We're looking among 13 crystals of three elements for one with a maximum atomic spin moment of 2.526 μB, give or take 0.100 μB. Each candidate is calculated with PBE in VASP, one after the other.

We can start from what earlier calculations tell us, namely the mean nearest-neighbour distance of each candidate:

```
candidate          mean nearest-neighbour distance (Å)
Ba3Ti3O8 (C2/m)                                   2.15
Zn4Fe3Cu (Im-3m)                                  2.56
MnCrSe2 (P-3m1)                                   2.63
Mg5CuO6 (P2/m)                                    2.07
Al3Co2Cu (C2/m)                                   2.49
TaCoN2 (P-6m2)                                    2.17
Gd3TiC (Pm-3m)                                    2.71
MnFeB8 (C2/m)                                     1.77
TiGa2Ag (Heusler)                                 2.79
CrFeNi2 (P4mm)                                    2.46
Mn3Ni8Pt (P4/mmm)                                 2.53
TaVC2 (P3m1)                                      2.02
MnFe2Co9 (P4/mmm)                                 2.50
```

The choice is guided by earlier results for crystals of three elements, in which a larger mean nearest-neighbour distance mostly came with a larger maximum atomic spin moment.

Let's begin with TaCoN2. Its maximum atomic spin moment is 2.202 μB.

We're under the target, so the next candidate should have a larger mean nearest-neighbour distance. CrFeNi2 has 2.46 Å, and it comes out at 2.224 μB.

The result is below the target, so we pick a crystal with a larger mean nearest-neighbour distance, namely MnFe2Co9 at 2.50 Å, and get 2.588 μB.

That meets the target: MnFe2Co9 gives 2.588 μB, after three runs in total.